The target is a minimum direct gap of 0.207 eV for Se (P3_121), with a tolerance of 0.020 eV. We vary the biaxial strain in the (0001) plane and calculate each setting with LDA in FLEUR. Before these calculations, the structures were relaxed with a different method, PBE+D3(BJ). For this question the available settings are -2, -1, 0, +1 and +2 %. Intermediate values cannot be run.

At +1 %, the first calculation gives 0.521 eV. Too high so far. We need a second point to see the trend, and a run at -1 % gives 0.306 eV. A straight line through the last two runs reaches the target at about -1.9 %. The nearest available setting is -2 %, which gives 0.208 eV. That is close enough to the target of 0.207 eV, and the search stops after three runs.